# Zn2SeS (P3m1): strain along [11-20] under uniaxial stress required for a given volume per atom

The aim was to find the strain along [11-20] under uniaxial stress at which the volume per atom of Zn2SeS (P3m1) reached 21.48 Å³, within 0.02 Å³. This was determined by calculations with Stillinger-Weber in LAMMPS 22 Jul 2025. Calculations could be carried out only at -2, -1, 0, +1 and +2 %.

Starting at −2 %, the calculation returned 21.18 Å³. 0 % was tried next and gave 21.32 Å³. It had been chosen because the value was too low and because stretching a crystal usually gives it more volume.

From the last two runs, a linear estimate placed the target at roughly +2.3 %. The nearest setting available was +2 %, which gave 21.48 Å³. The result lay within the tolerance around the target of 21.48 Å³, so no further run was made.

The runs were entered in the following table in the order in which they were performed.

```
strain (%),volume per atom (Å³)
-2,21.18
0,21.32
2,21.48
```